Target: electron affinity of PbSe (single layer) equal to 3.348 eV, within 0.010 eV. The biaxial strain in its plane needed is found from PBEsol calculations in GPAW. Calculations can be carried out at -2, -1, 0, +1 and +2 % and at no other settings.

A first run at 0 % gives 3.290 eV. Result too low. A second setting, -2 %, is tested to fix the direction. It gives 3.146 eV.

By a straight line through the two latest results, the target lies at about +0.8 %. The run at +1 %, nearest to it, gives 3.353 eV. This is within the tolerance, and the search ends.